Which of 10 sheets that contain selenium has an electron affinity of 3.749 eV, to within 0.060 eV? We calculate the electron affinity for one candidate at a time, using r2SCAN+rVV10 in VASP. The crystal structures used here had been relaxed beforehand with another method, r2SCAN+D3(BJ). The band gap of every candidate is already known from earlier calculations, and the values are collected in the following table.

| candidate | form | band gap (eV) |
|---|---|---|
| GeSnSe4 | single layer | 0.487 |
| Mo2SeS3 | 2 layers | 1.166 |
| Zr2TiSe6 | 2 layers | 0.309 |
| Bi2Sb2Te5Se | single layer | 0.912 |
| GaInSe2 | 2 layers | 1.530 |
| HfSnSe2S2 | 2 layers | 0.149 |
| HfTeSe | 2 layers | 0.164 |
| GaSe | 3 layers | 1.823 |
| HfTiSe2S2 | 3 layers | 0.304 |
| Hf2TeSe2S | single layer | 0.410 |

Earlier results for sheets that contain selenium show that band gap and electron affinity mostly move in opposite directions, so that a larger band gap tends to go with a smaller value of electron affinity. We use this to guide the choice among the candidates.

The first candidate is GaInSe2, and its electron affinity comes out as 4.213 eV.

This is too high, so we turn to a crystal with a larger band gap: GaSe, whose band gap is 1.823 eV. It gives 3.741 eV.

This crystal is therefore the one we were looking for.